The maximum atomic spin moment across crystals that contain mercury and how to locate a target value

Here we search 11 crystals that contain mercury for a maximum atomic spin moment of 4.0 μB within 0.2 μB. We run r2SCAN calculations in VASP 6.6.1, one candidate after the other. The table below lists the volume per atom of each candidate, taken from earlier calculations.

```
candidate             structure  volume per atom (Å³)
MnNi2Hg                 Heusler                13.832
Mn5HgSe2S4                 P3m1                24.144
Mn4Hg2TeSe5                P3m1                27.952
PrHg2                    P6/mmm                25.873
LiGdHg2                 Heusler                22.557
MnCu4HgGe2Te8              Amm2                28.282
Eu2InHg                 Heusler                29.615
Cs4Ni3HgF12                R-3m                17.004
Mn4Hg2SeS5                 P3m1                24.116
NiHgF3         cubic perovskite                12.978
LiErHg2                 Heusler                21.855
```

For crystals that contain mercury, earlier results give a useful rule: the volume per atom and the maximum atomic spin moment mostly rise together, so a larger volume per atom points to a larger maximum atomic spin moment. We let this guide the search.

Our first calculation is for Mn4Hg2SeS5, with a result of 4.5 μB. Since we are above the target, we move to a smaller volume per atom. The candidate is LiGdHg2 (22.557 Å³), and it gives 6.9 μB. Here the rule of thumb fails: LiGdHg2 takes us further from the target. The volume per atom alone does not decide the result, but we continue. To bring the result down, we pick a crystal with a smaller volume per atom, namely MnNi2Hg at 13.832 Å³. The calculation gives 4.0 μB. That is within the tolerance, so this crystal is the one we wanted.